Using PBE in the unnamed code, we search for the biaxial strain in the (001) plane that gives Co2NiCu3Ir2 (P1) a mean nearest-neighbour distance of 2.5121 Å, within 0.0004 Å. The choice is limited to -0.8, 0, +0.8 and +1.6 %, because runs were possible only at these settings.

We start at 0 %, which gives 2.5072 Å. Up to this point the value was too low. It is known that stretching a crystal usually moves its atoms apart, so the search moved to +1.6 % and obtained 2.5128 Å.

Since the results at 0 % and +1.6 % are on opposite sides of the target, +0.8 % is tried next and gives 2.5109 Å. The target of 2.5121 Å lies between the results for +0.8 % and +1.6 %, which are neighbours among the available settings. Neither result is within the tolerance, so the search found no matching setting. The nearest is +1.6 % at 2.5128 Å, and linear interpolation puts the target at about +1.31 %.